Selecting from point defects in crystals that contain silicon by maximum gap near the Fermi level

Task: among 8 point defects in crystals that contain silicon, identify one whose maximum gap near the Fermi level is 1.70 eV to within 0.07 eV. The maximum gap near the Fermi level is obtained with r2SCANh calculations in the unnamed plane-wave code, one crystal at a time. We begin with the distance to the site's neighbours of each candidate, known from earlier calculations.

\begin{tabular}{lrrr}
\hline
candidate & crystal structure & defect & mean distance to neighbours (Å) \\
\hline
BaSi2 & Pnma & Zn-doped, cell of 48 atoms & 2.709 \\
Si3N4 & P6\_3/m & 8.33\% Nb & 1.962 \\
ZnCu2SiSe4 & Pmn2\_1 & 25\% Cd & 2.636 \\
Si2N2O & Cmc2\_1 & Mo-doped, cell of 60 atoms & 1.935 \\
Sr3SiO & Pnma & S-doped, cell of 40 atoms & 2.800 \\
WSi2 & P6\_222 & Ge-doped, cell of 27 atoms & 2.637 \\
SiO2 & I-42d & 6.25\% Li & 1.827 \\
SiC & zinc blende & S-doped, cell of 54 atoms & 2.197 \\
\hline
\end{tabular}

In earlier results for point defects in crystals that contain silicon, the distance to the site's neighbours and maximum gap near the Fermi level mostly move in opposite directions, a larger distance to the site's neighbours going with a smaller maximum gap near the Fermi level. This shapes the choice.

Candidate 1 is Mo-doped Si2N2O, with a maximum gap near the Fermi level of 2.91 eV.

Above target, so the next candidate has a larger distance to the site's neighbours. This is S-doped SiC, at 2.197 Å, giving 1.92 eV.

The result is too high, so a crystal with a larger distance to the site's neighbours comes next: ZnCu2SiSe4 with 25% Cd, with a distance to the site's neighbours of 2.636 Å. It gives 1.59 eV.

Result: no crystal found. On the evidence so far and the rule behind the search, the distance to the site's neighbours of the crystal sought is expected to lie between 2.197 Å and 2.636 Å. The remaining candidates all fall outside this range. For reference, the closest value was 1.59 eV, obtained for ZnCu2SiSe4 with 25% Cd.